At which biaxial strain in the (001) plane does the in-plane stress of In2AuSb2 (P-1) reach 1.2 GPa, within 0.1 GPa? Calculations with PET-OMAD-S in UPET answer this. Values are available at -1.5, -0.75, +0.75 and +1.5 %. Other settings have no entries.

The first run, at +0.75 %, gives 0.6 GPa.

Because more stretching needs more tensile stress, a value that is too low calls for a move to +1.5 %. The run with +1.5 % gives 1.2 GPa. That is within the tolerance. In total the search took two runs.